A search by bulk modulus among crystals of space group Pm that contain sulfur

We search 8 crystals of space group Pm that contain sulfur for one whose bulk modulus equals 90.4 GPa within 0.9 GPa. Each candidate in turn gets a calculation with LDA in CP2K 2026.2. The table below lists the formation energy of every candidate, taken from earlier calculations.

| candidate | formation energy (eV/atom) |
|---|---|
| Al4TeSeS2 | -0.67 |
| Ga4TeSeS2 | -0.49 |
| Cd4TeSeS2 | -0.54 |
| InBi2SbTe4S2 | -0.29 |
| CdCoSb2S2 | -0.28 |
| ZrSnSe2S2 | -0.93 |
| Cd4Te2SeS | -0.45 |
| GeSnS2 | -0.43 |

The choice follows a trend from earlier results for crystals of space group Pm that contain sulfur: those with a higher formation energy mostly have a higher bulk modulus. The search starts with Al4TeSeS2, whose bulk modulus comes out as 34.5 GPa. The result lies below the target. We therefore turn to CdCoSb2S2, whose formation energy of -0.28 eV/atom is higher, and obtain 90.5 GPa. The crystal thus fulfils the condition, and the search ends after two runs.